Identifying crystals that contain lead with a target mean nearest-neighbour distance

Using UPET 0.3.1 at the PET-MAD-S 1.6 level, we calculate the mean nearest-neighbour distance of 12 crystals that contain lead one at a time until a value of 2.40 Å, within 0.05 Å, is found.

The table below lists the previously known mean atomic mass of each candidate.

| candidate | structure | mean atomic mass (u) |
|---|---|---|
| PbSe | rock salt | 143.09 |
| Sc2Pb | P6_3/mmc | 99.04 |
| GeSnPb2 | P3m1 | 151.44 |
| SrAl4PbTe8 | P422 | 101.68 |
| Pb5Te2S3 | R-3m | 138.74 |
| Pb2BiSbS6 | C2/m | 93.75 |
| Cd2PbS3 | I-4m2 | 88.03 |
| SnPb2Se2S | P3m1 | 120.52 |
| Hf2Si3PbN8 | C2 | 54.32 |
| Si2PbN4 | R3m | 45.63 |
| Pb2TeSe | C2/m | 155.24 |
| Cs2PbO3 | Cmc2_1 | 86.84 |

Among crystals that contain lead, previous calculations show that a higher mean atomic mass generally accompanies a larger mean nearest-neighbour distance. The selection is informed by this correlation.

1. The search starts with Pb2BiSbS6, yielding 2.62 Å.
2. As this exceeds the target, a crystal with a lower mean atomic mass is chosen next: Cs2PbO3, with 86.84 u, which gives 2.40 Å.

Agreement with 2.40 Å is achieved within the tolerance, identifying this crystal as the one sought.